## Searching among crystals of space group Pm that contain nitrogen for a target electronic permittivity

The search covers 12 crystals of space group Pm that contain nitrogen, looking for an electronic permittivity of 5.4 within 0.1. I calculated the electronic permittivity for one candidate at a time, with r2SCAN in the unnamed code.

Here is the band gap of each candidate, taken from earlier calculations:

| candidate | band gap (eV) |
|---|---|
| Al5Ga3N8 | 3.78 |
| YScAlGaN4 | 2.23 |
| Al2GaB5N8 | 4.71 |
| Si5SnN8 | 3.54 |
| Si3Ge2SnN8 | 3.03 |
| Si3Ge3N8 | 3.87 |
| Sc3Al5N8 | 3.80 |
| Si2Ge3SnN8 | 2.70 |
| Ge5SnN8 | 2.06 |
| Si3CN4 | 1.28 |
| SiGeSnN4 | 2.22 |
| Y2ScGaN4 | 2.01 |

The choice is guided by earlier results for crystals of space group Pm that contain nitrogen: in those, a larger band gap mostly came with a lower electronic permittivity.

The first candidate is Si3Ge3N8, and its electronic permittivity comes out at 4.4. Since the value falls short, the next candidate is Y2ScGaN4, whose band gap of 2.01 eV is smaller. The result is 6.3. The last two results, joined by a straight line, reach the target at a band gap near 2.89 eV. Si3Ge2SnN8 is the nearest remaining candidate, at 3.03 eV, and comes out at 4.6. From a linear estimate based on the last two results, a band gap of about 2.55 eV is needed. Among the remaining crystals Si2Ge3SnN8, at 2.70 eV, is nearest to that. It gives 4.7. This is less than the target, which points toward a smaller band gap. Ge5SnN8, with 2.06 eV, gives 5.0. So the search ends here with no hit. It is worth seeing how that conclusion is reached. The results and the guiding rule together say the wanted crystal should have a band gap between 2.01 eV and 2.06 eV, and when I checked the candidates we had not run yet, none of them fell between those values. The closest result was Ge5SnN8's, at 5.0.